We determine, with HSE06@PBE calculations in GPAW, the pressure that brings the band gap of Pb2AsI (Amm2) to 0.439 eV within 0.004 eV. All calculations start from structures relaxed with rev-vdW-DF2. The available settings are limited to 0, 1, 2 and 3 GPa.

The first run, at 0 GPa, gives 0.504 eV. With the extreme setting already giving too high a value, only settings in one direction are left to test. Next is 1 GPa, with a result of 0.466 eV. The last two runs, joined by a straight line, point to about 1.7 GPa. At 2 GPa, the nearest available setting, the result is 0.436 eV. With this result inside the tolerance, the search is complete after three runs.